We search for the strain along [111] under uniaxial stress that brings the density of MnNi (CsCl type) to 7.545 g/cm³. The tolerance is 0.010 g/cm³. All runs use MACE-MPA-0 in MACE. Runs are possible only at -4.5, -3, -1.5 and 0 %.

The search begins with a run at -3 %, which gives 7.612 g/cm³. So far the result is too high. Since stretching a crystal usually lowers its density, the next run uses -1.5 %. The result is 7.541 g/cm³. This falls within the tolerance of the target value, 7.545 g/cm³. The search ends after two runs.